In this example we search 10 crystals of space group Pm for one with a density of states near the Fermi level of 0.31 states/eV per atom, within 0.01 states/eV per atom. Each candidate's density of states near the Fermi level is calculated in turn with WC in Quantum ESPRESSO 7.5. These calculations start from crystal structures that had been relaxed with another method, namely PBEsol.

The following table gives the mean atomic mass of each candidate. These values are already known.

```
candidate    mean atomic mass (u)
CoNi2PdB4                   40.75
ZrTi2CoSi4                  44.78
NiPdPt2Ge4                 105.72
Pd2Pt2Si3Ge                 94.99
MnCoNi2B4                   34.31
CoNi3SiGe3                  60.12
CoPd3Si2Ge2                 72.45
CoNi3Si2Ge2                 54.56
Ni4Si3Ge                    48.96
CoPt3Si2Ge2                105.70
```

Among crystals of space group Pm, a higher mean atomic mass has mostly gone with a lower density of states near the Fermi level in earlier results, and this helps us decide what to try next.

The first candidate is MnCoNi2B4. Its density of states near the Fermi level comes out as 0.44 states/eV per atom. Since the value is too high, we look for a higher mean atomic mass. CoNi3SiGe3 has 60.12 u, and its result is 0.30 states/eV per atom. This is within the tolerance, so this crystal is the one we were looking for.